The aim is to find the biaxial strain in the (001) plane at which the in-plane stress of AgAu2 (Cmcm) reaches −1.028 GPa, within 0.090 GPa. Calculations with PET-MAD-S 1.6 in UPET are used to answer this. Because the runs were restricted to -1, -0.5, +0.5 and +1 %, intermediate settings are not considered here.

For the first run, at +0.5 %, the value obtained is 0.418 GPa. Given that more stretching needs more tensile stress, and that the present value is too high, the setting −1 % follows. Its result is −0.994 GPa. Since the target of −1.028 GPa is met within the tolerance, the search stops here.